The aim is to find the strain along [010] under uniaxial stress at which the density of Si2GeSnO8 (Pmmm) comes to 5.510 g/cm³, within 0.007 g/cm³, using PBEsol calculations in VASP 6.6.1. The accessible settings are limited to 0, +0.8, +1.6 and +2.4 %, and no intermediate values can be run.

The first run, at 0 %, gives 5.533 g/cm³. So far the result is too high, and stretching a crystal usually lowers its density. This points to +1.6 % as the next setting, which yields 5.460 g/cm³. Drawing a straight line through the last two results points to about +0.50 %. At +0.8 %, the nearest setting available, the result is 5.497 g/cm³. None of the available settings gives a result within the tolerance. The target of 5.510 g/cm³ falls between the results of the neighbouring settings 0 % and +0.8 %. +0.8 % is the closer of the two, with 5.497 g/cm³, and a straight line between both results meets the target at about +0.51 %.